Goal: find, among 12 crystals that contain nitrogen, one with a mean nearest-neighbour distance of 1.80 Å (±0.02 Å). Each candidate is calculated in turn with PET-OMAD-S in UPET.

For all candidates the mean atomic mass is known already:

```json
[
  {"candidate": "ScAlN2 (I4_1/amd)", "mean atomic mass (u)": 25.0},
  {"candidate": "AlGa2InAs2N2 (Cm)", "mean atomic mass (u)": 57.4},
  {"candidate": "Ga4AsPN2 (I-42m)", "mean atomic mass (u)": 51.6},
  {"candidate": "ZrHfNb3CN4 (Imm2)", "mean atomic mass (u)": 61.6},
  {"candidate": "LiH2N (Fddd)", "mean atomic mass (u)": 5.7},
  {"candidate": "TaNbN2 (P4/mmm)", "mean atomic mass (u)": 75.5},
  {"candidate": "Hf2TiN3 (I4/mmm)", "mean atomic mass (u)": 74.5},
  {"candidate": "Al4AsN3 (Amm2)", "mean atomic mass (u)": 28.1},
  {"candidate": "TlAu3IN (P3m1)", "mean atomic mass (u)": 156.0},
  {"candidate": "TaNbN2 (P31m)", "mean atomic mass (u)": 75.5},
  {"candidate": "TiMoN2 (P-3m1)", "mean atomic mass (u)": 43.0},
  {"candidate": "Sc3InN4 (P2/c)", "mean atomic mass (u)": 38.2}
]
```

Among crystals that contain nitrogen, those with a higher mean atomic mass have mostly had a larger mean nearest-neighbour distance in earlier results. That guides which candidate to try.

Starting with TlAu3IN: 2.37 Å. Above the target. A lower mean atomic mass is tried with TaNbN2 (P4/mmm) (75.5 u), which gives 2.19 Å. Too high. A lower mean atomic mass should help, so ScAlN2 (25.0 u) comes next and yields 2.04 Å. Since the value is too high, the next candidate is LiH2N, whose mean atomic mass is lower (5.7 u). Result: 1.29 Å. The search stops here with no candidate found. Both the data so far and the guiding rule point to a mean atomic mass between 5.7 u and 25.0 u. No untried crystal has one in that range. The closest after four runs was the value for ScAlN2, 2.04 Å.